My aim in this section is to find the biaxial strain in the (0001) plane at which LiInTe2 (R3m) attains a density of 4.94 g/cm³, to within 0.01 g/cm³. The calculations were done with PBEsol, using GPAW. The available data are limited to the settings -1, 0, +1 and +2 %.

A first calculation at +2 % yields 4.81 g/cm³.
It is known that stretching a crystal usually lowers its density. With the current value too low, this points me towards 0 %, where the result is 4.92 g/cm³.
That step was in the right direction but too short. The next run, further on at -1 %, gives 4.98 g/cm³.
No setting meets the tolerance. The target of 4.94 g/cm³ lies between the results for -1 % and 0 %, two neighbouring settings, but neither comes close enough. The nearer of the two is 0 %, with 4.92 g/cm³, and a straight line between the two results reaches the target at about -0.3 %.